The question is which of 11 crystals with the zinc-blende structure has a density of 9.310 g/cm³, within 0.200 g/cm³. The density is calculated with LDA in VASP, for one candidate at a time.

The candidates and their known values of mean atomic mass are shown below.

```
candidate  mean atomic mass (u)
SiC                       20.05
BeS                       20.54
MgTe                      75.95
CrN                       33.00
KBr                       59.50
SrO                       51.81
HfB                       94.65
PbS                      119.63
GdO                       86.62
AgO                       61.93
TiB                       29.34
```

For crystals with the zinc-blende structure, a higher mean atomic mass mostly goes with a higher density. The search uses this as a guide. The first calculation is for MgTe. Its density is 3.910 g/cm³. This is too low. So the next candidate should have a higher mean atomic mass. It is HfB, with a mean atomic mass of 94.65 u. It gives 9.245 g/cm³. This crystal fits. Two runs were made in all.